## Effective hole mass of crystals that contain tellurium: locating a target value

Among 9 crystals that contain tellurium, we look for one with an effective hole mass of 0.278 mₑ, to within 0.020 mₑ. Candidates are calculated one after another with PBEsol in the unnamed plane-wave code. For each candidate, the band gap is already available from previous calculations:

```
candidate    structure  band gap (eV)
MgZnHgTe3         Imm2          0.673
MgZn3Te2Se2       P3m1          0.405
MgCdTeS           Pmm2          1.084
KLuTe2          I4/mcm          1.515
In2Te5            I4/m          0.750
ZnTe2O5           Pbcn          2.301
Li3BiTe3           R3c          1.405
WTeO6              R-3          1.873
Zn4TeSe3          P3m1          0.481
```

The choice is guided by earlier results for crystals that contain tellurium: in these, a larger band gap mostly comes with a larger effective hole mass.

1. Li3BiTe3 is calculated first and gives 0.569 mₑ.
2. The last result is too high, so the next candidate has a smaller band gap: MgCdTeS, with 1.084 eV. It gives 0.363 mₑ.
3. A straight line through the last two results puts the target at a band gap of about 0.952 eV. Of the remaining candidates, In2Te5 comes nearest (0.750 eV). It gives 0.295 mₑ.

This crystal meets the target 0.278 mₑ within the tolerance, so it is the one sought. The search ends after three runs.